The goal is an electronic permittivity of 2.024, within 0.200, among 13 crystals that contain lanthanum. We calculate candidates one by one with PBE in VASP.

Earlier calculations give the minimum direct gap for every candidate, as the following table shows.

```
candidate  structure  minimum direct gap (eV)
LaScBi2O6         R3                    3.128
KLaTi2O6       I-42m                    1.915
LaTaSi2O8      I-4m2                    3.098
LaF3       ReO3 type                    6.924
LaScF6          P2/m                    4.838
LaAlO3          Imma                    3.894
La2MgP2Te      P-6m2                    1.561
LaYAl2O6         R32                    4.595
La2O3         P6/mmm                    2.069
LaLuAl2O6         R3                    5.116
RbSrLaWO6      F-43m                    2.574
LaScAl2O6      P-3m1                    3.885
LaScO3         P-3m1                    3.018
```

Earlier results for crystals that contain lanthanum show that those with a larger minimum direct gap mostly have a lower electronic permittivity. We use this to guide the choice. We begin with LaYAl2O6 and obtain an electronic permittivity of 4.455. The result is too high. Next comes LaF3, whose minimum direct gap is larger at 6.924 eV, and it yields 1.984. This crystal matches the target of 2.024, and the search ends.